The aim is a lattice parameter c of 4.569 Å for ZrHfCN (P4/mmm), within 0.001 Å, and the setting to vary is the pressure. Each run is a PBEsol calculation in the unnamed plane-wave code. Keep in mind that the only settings I am able to compute are 0, 1.5, 3 and 4.5 GPa.

The first run, at 0 GPa, gives 4.578 Å. The current result is too high. I use the fact that pressure usually shortens the lattice parameters, so 1.5 GPa is the natural next step. It gives 4.569 Å. That is within the tolerance, so I stop here.